# Thickness of a film with (001) faces required for a target band gap in TiO2 (rutile)

For TiO2 (rutile), the thickness of a film with (001) faces is varied until the band gap is within 0.03 eV of 2.47 eV. The runs use LDA in the unnamed code. Results can be obtained for 5.8, 8.8, 11.7 and 14.6 Å, and for no setting in between or beyond.

The first run, at 11.7 Å, gives 2.33 eV. This is below the target, and one run does not show which direction raises it, so a second run is made at 14.6 Å. It gives 2.21 eV.

Since the last step moved the value away from the target, the next setting is 8.8 Å, on the opposite side. The result is 2.49 eV. The result lies close enough to the target of 2.47 eV, so no further run is needed.